At what biaxial strain in the (010) plane does Ga2O3 (C2/m) reach a mean nearest-neighbour distance of 1.8757 Å, to within 0.0010 Å? Calculations with PBEsol in VASP can settle this. You can't pick an arbitrary value here. Runs are possible only at 0, +1, +2 and +3 %.

A first calculation at 0 % comes out at 1.8677 Å.

The value so far is too low. Since stretching a crystal usually moves its atoms apart, the next setting to try is +2 %, and that gives 1.8813 Å.

A straight line through the last two runs reaches the target at about +1.2 %. The nearest available setting is +1 %, which gives 1.8752 Å.

That is within the tolerance, so the search stops here.